Search among 9 crystals of space group P6/mmm for a transverse speed of sound of 1.28 km/s within 0.08 km/s, calculating one candidate at a time with PET-MAD-S 1.6 in UPET 0.3.1. Candidates and their known mean atomic mass:

| candidate | mean atomic mass (u) |
|---|---|
| HfAl2 | 77.5 |
| SrHg2 | 162.9 |
| WS3 | 70.0 |
| YMg2 | 45.8 |
| SrGa2 | 75.7 |
| LaIr3Pb2 | 188.3 |
| Ti | 47.9 |
| MoO3 | 36.0 |
| BaSb2 | 127.0 |

Earlier results for crystals of space group P6/mmm show that those with a higher mean atomic mass mostly have a lower transverse speed of sound. This guides the choice. Beginning with BaSb2, the result is 1.43 km/s. To bring the result down, SrHg2 was tried, having a higher mean atomic mass of 162.9 u. It gives 1.26 km/s. This is the crystal sought, found after two runs.